Using WC in SIESTA, we look for the pressure that brings the volume per atom of Ba2NbBiO6 (P4/mmm) to 15.407 Å³, allowing a tolerance of 0.030 Å³. It should be kept in mind that the calculations were restricted to 0, 1.5, 3, 4.5 and 6 GPa.

The first run, at 1.5 GPa, gives 15.568 Å³. The current value is too high, and the physics offers a clear guide here: pressure lowers the volume per atom. Following this, the search turns to 4.5 GPa, where the value is 15.257 Å³. The last two runs, joined by a straight line, point to roughly 3.1 GPa. At 3 GPa, the closest setting available, the value is 15.410 Å³. That result is close enough to the target, so no further runs are needed. In total the search took three runs.